**Finding the biaxial strain in the (010) plane that gives VW2MoS8 (Pmm2) a set density**

VASP calculations with PBE+D3(BJ) guide the search. The target is a density of 6.42 g/cm³ for VW2MoS8 (Pmm2), within 0.02 g/cm³. We vary the biaxial strain in the (010) plane. The runs exist for -1.5, -0.75, 0, +0.75 and +1.5 %, and for no other settings.

At 0 % the calculation gives 6.25 g/cm³. Our current result is too low. Because stretching a crystal usually lowers its density, we choose -0.75 % next. That run gives 6.33 g/cm³. Fit a straight line to the last two points. It predicts the target at about -1.59 %. At -1.5 %, the nearest setting, we obtain 6.41 g/cm³. That is close enough to 6.42 g/cm³, and we stop here after three runs.

Each run from the steps above has one row in the table. The rows follow the order of the runs.

| strain (%) | density (g/cm³) |
|---|---|
| 0 | 6.25 |
| -0.75 | 6.33 |
| -1.5 | 6.41 |